Here we search for the pressure that gives Ba3ZrTi2O9 (Pmm2) a minimum direct gap of 2.519 eV, within 0.004 eV. Each run is a calculation with PW91 in SIESTA. Keep in mind that the structures were first relaxed with PBEsol, and only then were the values calculated with another method. For this question, the runs are limited to 0, 2.5, 5 and 10 GPa. Other settings cannot be computed here.

The first run, at 0 GPa, gives 2.551 eV.

Here is what we know so far: the first run used the end of the range, and its value is too high. The remaining settings all lie on one side of it. Trying 5 GPa next, we get 2.510 eV.

The target lies between the results at 0 GPa and 5 GPa, so the next run is at 2.5 GPa, which lies between them. It gives 2.531 eV.

Between 2.5 GPa and 5 GPa there are no other settings to try, and the target of 2.519 eV falls between their results. Neither result is within the tolerance, though. The best we have is 5 GPa, at 2.510 eV. A straight-line estimate puts the target at about 3.9 GPa.